**Which of the crystals that contain magnesium meets a target band gap?**

The aim is to identify, from 13 crystals that contain magnesium, a crystal whose band gap equals 5.57 eV with a tolerance of 0.20 eV. Candidates are calculated one after another with r2SCAN in GPAW 26.7.0.

Earlier calculations provide the formation energy for every candidate, as summarised in the following table.

```
candidate             formation energy (eV/atom)
MgHf4Pt (C2/m)                            -0.354
MgCu3O4 (P3m1)                            -1.043
MgCdSe2 (P-6m2)                           -1.026
Li2MgSnSe3S (Pc)                          -1.140
Mg3Ag2P2S (P4/mmm)                        -0.572
Mg3Zn3Te5Se (P3m1)                        -0.817
Mg2Si (antifluorite)                      -0.209
Na2MgSiO4 (Pc)                            -2.630
Mg3As2 (P4_2/nmc)                         -0.779
MgAu (CsCl type)                          -0.622
Mg3Si2GeSb6 (P31m)                         0.009
MgCd7Se2S6 (P3m1)                         -0.902
Ba2MgB2O6 (R-3m)                          -2.991
```

The choice of candidates is guided by the observation, from earlier results for crystals that contain magnesium, that a higher formation energy tends to coincide with a smaller band gap.

The search starts with MgAu, yielding 0.00 eV. Since the result lies below the target, the next candidate should have a lower formation energy. The choice is Ba2MgB2O6 (-2.991 eV/atom), giving 5.53 eV. The target is reproduced within the tolerance, and this crystal is accordingly selected.